# Target density of Sc3In2N5 (R-3m): determination of the biaxial strain in the (0001) plane

Calculations with PBEsol in VASP 6.6.1 determine the biaxial strain in the (0001) plane at which the density of Sc3In2N5 (R-3m) comes to 5.946 g/cm³, within 0.020 g/cm³. The choice of setting is restricted to -2.4, -1.2, 0, +1.2 and +2.4 %.

The first run, at 0 %, gives 6.143 g/cm³. Because stretching a crystal usually lowers its density, a value that is too high calls for a move to +1.2 %. That setting gives 6.038 g/cm³. The last two runs, joined by a straight line, reach the target at about +2.3 %. The run at +2.4 %, the nearest setting, yields 5.936 g/cm³. This meets the target within the tolerance, and no further runs are needed.